The mean nearest-neighbour distance of Os4Si3Ge (R3) is to reach 2.3916 Å, within 0.0006 Å, by choice of the biaxial strain in the (11-20) plane. Runs use PBEsol in GPAW 26.7.0. Calculations can be run at -3, -1.5, 0, +1.5 and +3 % only.

First run at 0 %: 2.3943 Å. The value so far is too high. Since stretching a crystal usually moves its atoms apart, the next run uses -1.5 %, which gives 2.3919 Å. This is within the tolerance. The search is complete after two runs.